To find the strain along [110] under uniaxial stress giving Ba4Sb2O (I4/mmm) a volume per atom of 36.2 Å³ (tolerance 0.1 Å³), a series of r2SCAN calculations was carried out in VASP 6.6.1. Results can only be obtained for -3, -1.5, 0, +1.5 and +3 %.

A first run at 0 % yields 36.5 Å³.

At this stage the result is too high. It is known that stretching a crystal usually gives it more volume, so the search moved to -3 %, which gave 36.0 Å³.

The last two runs, joined by a straight line, reach the target at approximately -1.8 %. The next run is therefore at -1.5 %, which gives 36.2 Å³.

This lies within the tolerance, so the search ends here.